# Screening crystals that contain cadmium for a target band gap

Which of 14 crystals that contain cadmium has a band gap of 1.589 eV? A deviation of up to 0.090 eV is accepted. The band gap is computed with r2SCANh in VASP, for one crystal after another. The structures used here come from a prior relaxation with r2SCAN. The table below gives the known mean atomic mass of each candidate.

```
candidate            mean atomic mass (u)
MgCdTe2 (P-4m2)                     97.98
Zn3Cd2Se2S3 (R3m)                   67.51
Mg2ZnCdTe4 (Cm)                     92.10
Mg2ZnCd2Hg3Te8 (Cm)                122.59
Mg2ZnCdO4 (R-3m)                    36.30
RbCdP (P4/nmm)                      76.28
CdHgTeSe (Pm)                      129.89
MgCdHg2Te4 (Pmm2)                  131.04
Cd2SeS (P3m1)                       83.96
CdHgO2 (R-3m)                       86.25
MgCdS2 (P-4m2)                      50.21
LiCdSb (P6_3mc)                     80.37
MgZnCdHgTe4 (Aem2)                 114.14
MgCdO2 (Pmmn)                       42.18
```

Earlier results for crystals that contain cadmium show that those with a higher mean atomic mass mostly have a smaller band gap. This guides the choice of candidates.

The search begins with Mg2ZnCdO4, which gives a band gap of 3.260 eV. The value is too high. MgCdTe2 is calculated next, because its mean atomic mass of 97.98 u is higher. The result is 2.489 eV. This result is too high. The next candidate therefore has a higher mean atomic mass. It is MgCdHg2Te4, with a mean atomic mass of 131.04 u. Its result is 1.118 eV. A linear estimate from the last two results points to a mean atomic mass of about 119.68 u. The closest remaining candidate is Mg2ZnCd2Hg3Te8, with 122.59 u. Its result is 1.351 eV. A straight line through the last two results puts the target at a mean atomic mass of about 113.96 u. Among the remaining candidates, MgZnCdHgTe4 comes nearest, at 114.14 u. It gives 1.631 eV. The sought crystal has been found. No further candidates are checked.